# Screening crystals that contain rhenium for a set value of formation energy

Which of 13 crystals that contain rhenium has a formation energy of -0.4951 eV/atom, within 0.1000 eV/atom? The formation energy is calculated with PBEsol in SIESTA, one candidate at a time. Earlier calculations provide the following mean nearest-neighbour distance for the candidates.

```
candidate          mean nearest-neighbour distance (Å)
VRe (CsCl type)                                  2.610
CsReO4 (I4_1/amd)                                1.961
LiReO4 (Fd-3m)                                   1.789
ReW3 (Immm)                                      2.706
Sr2CdReO6 (Fm-3m)                                2.132
TaRe2WP4 (Amm2)                                  2.442
Re3Si (Pm-3n)                                    2.492
Sr2ZnReO6 (Fm-3m)                                2.101
ReMoO6 (P6/mmm)                                  1.878
Re2MoSeO12 (P4mm)                                1.787
GaPt2Re (Heusler)                                2.695
PdReAs (P-62m)                                   2.640
AgRe2 (Fmmm)                                     2.619
```

The choice is guided by earlier results for crystals that contain rhenium. In these, a larger mean nearest-neighbour distance mostly accompanies a higher formation energy. The first candidate is PdReAs. Its formation energy comes out as 0.3304 eV/atom. The value lies above the target. Next comes TaRe2WP4, which has a smaller mean nearest-neighbour distance, namely 2.442 Å, and gives -0.4607 eV/atom. The result matches the target of -0.4951 eV/atom within the tolerance. This crystal is the one looked for.